This search aimed to find, among 9 crystals of three elements, one whose heat capacity at 300 K came within 0.10 J/(K·mol of atoms) of 26.80 J/(K·mol of atoms). Each candidate was calculated in turn with PET-OMAD-S using UPET. For all candidates, the mean atomic mass had already been established. It is listed below.

```
candidate  structure  mean atomic mass (u)
Rb2PdC2        P-3m1                  60.3
Rb4IBr3        Pm-3m                  88.6
TiAlCu          I4mm                  46.1
SiGe2Sn        P-4m2                  73.0
Al4NiOs3       Im-3m                  92.2
TiTa2B6         R-3m                  52.7
MgNi3C         Pm-3m                  42.5
Ga2BAs3         P3m1                  62.5
Sc2GaN3        P-3m1                  33.6
```

Previous results for crystals of three elements indicated that the mean atomic mass and the heat capacity at 300 K mostly rose together, with a higher mean atomic mass usually meaning a higher heat capacity at 300 K. This informed the selection. Starting with Sc2GaN3, the heat capacity at 300 K was found to be 19.64 J/(K·mol of atoms). The result was too low. A candidate with a higher mean atomic mass was therefore chosen, Rb4IBr3 at 88.6 u, and it gave 26.86 J/(K·mol of atoms). With this result the crystal being looked for had been found, after two runs.